The aim was to find the share of Se replaced by S at which the volume per atom of BiSbTe2Se (R3m) came to 29.99 Å³, within 0.05 Å³. The runs used PBE+D3(BJ) in VASP 6.6.1. Only a fixed set of settings was available for the simulations: 0, 33.3, 66.7 and 100 %.

At 33.3 %, the starting point, the result was 30.38 Å³. Too high, and with only one point the direction was unknown. A second run at 66.7 % gave 30.01 Å³. This result fell within the tolerance, so no further runs were needed. In all, the search took two runs.